**VCrAs2 (Pmc2_1): setting the lattice parameter b with the share of As replaced by P**

Using r2SCAN in the unnamed plane-wave code, we look for the share of As replaced by P that brings the lattice parameter b of VCrAs2 (Pmc2_1) to 6.149 Å, with a tolerance of 0.001 Å. The available settings are limited to 0, 6.25, 12.5 and 25 %.

Our first try is at 6.25 %, which gives 6.145 Å. Too low so far. To see which way the value moves, we make a second run at 0 %, which gives 6.151 Å. Neither 0 % nor 6.25 %, which are neighbours among the settings, gives a result within the tolerance, although the target of 6.149 Å lies between their results. The closest is 0 %, with 6.151 Å. A straight line between the two points reaches the target at about 2.1 %.